# Search over pressure for a target density of AlFeO3 (R32)

The aim is a density of 4.805 g/cm³ for AlFeO3 (R32), within 0.009 g/cm³, and the pressure needed for it is determined by calculation (PBEsol, the unnamed code). Calculations can be carried out only at the following settings: 0, 2, 4 and 6 GPa.

A first run was made at 0 GPa, giving 4.738 g/cm³. It is known that pressure raises the density. As the current value is too low, 2 GPa is chosen for the next run, and a value of 4.782 g/cm³ is obtained. The direction of the last step was correct, but it did not go far enough. At 6 GPa, further on, 4.869 g/cm³ was obtained. As the target is enclosed by the runs at 2 GPa and 6 GPa, the setting 4 GPa between them was chosen. It gave 4.826 g/cm³. With 4 GPa, the closest result of 4.826 g/cm³ is obtained, but it is not within the tolerance. The target of 4.805 g/cm³ is enclosed by the results for the neighbouring settings 2 GPa and 4 GPa. If a straight line is drawn between these two results, the target is reached at about 3.0 GPa.

The runs reported so far are collected in the following table, in the order in which they were made.

```
pressure (GPa),density (g/cm³)
0,4.738
2,4.782
6,4.869
4,4.826
```